**Biaxial strain in the (001) plane as a control on the density of MnCoB8 (P2/m)**

This section traces a search for the biaxial strain in the (001) plane at which the density of MnCoB8 (P2/m) equals 4.61 g/cm³, within 0.02 g/cm³, based on PBE calculations performed in VASP 6.6.1. Calculations are available only at the following settings: -1.5, 0, +1.5 and +3 %.

The search opens with a run at +3 %, which gives 4.39 g/cm³.

The current value is too low, and the physics offers a clear guide here: stretching a crystal usually lowers its density. Following this, the search turns to +1.5 %, where the value is 4.49 g/cm³.

The last two runs, joined by a straight line, point to roughly −0.3 %. At 0 %, the closest setting available, the value is 4.60 g/cm³.

This meets the target of 4.61 g/cm³ within the tolerance, which concludes the search after three runs.